## Finding a crystal with a set maximum zone-centre phonon frequency without LO shift among crystals of space group R32

The search covers 10 crystals of space group R32. Target: a maximum zone-centre phonon frequency without LO shift of 672.92 cm⁻¹, within 10.00 cm⁻¹. Each candidate is calculated in turn, with MACE-MPA-0 in MACE.

Each candidate has a mean nearest-neighbour distance from earlier calculations. These are listed below.

| candidate | mean nearest-neighbour distance (Å) |
|---|---|
| MgSiO3 | 1.85 |
| Ta3Nb3Si2 | 2.62 |
| InFeO3 | 2.08 |
| VAlO3 | 1.94 |
| PtRh5B6 | 2.10 |
| BaHfAl2O6 | 2.02 |
| CaHfAl2O6 | 1.95 |
| SrSc2PbO6 | 2.13 |
| ScGaO3 | 2.01 |
| SrHfAl2O6 | 1.97 |

Among crystals of space group R32, a larger mean nearest-neighbour distance mostly goes with a lower maximum zone-centre phonon frequency without LO shift. Earlier results show this. The choice of candidate follows it.

The opening candidate, BaHfAl2O6, yields 738.72 cm⁻¹. The result exceeds the target. So the search moves to a larger mean nearest-neighbour distance, picking PtRh5B6 (2.10 Å). The result is 499.64 cm⁻¹. That is too low. The next candidate has a smaller mean nearest-neighbour distance: InFeO3, at 2.08 Å. It gives 565.62 cm⁻¹. The search ends without a match. Based on the results so far and the rule that guided the search, the wanted crystal should have a mean nearest-neighbour distance between 2.02 Å and 2.08 Å. No untried candidate falls in that range. The closest result was that of BaHfAl2O6, at 738.72 cm⁻¹.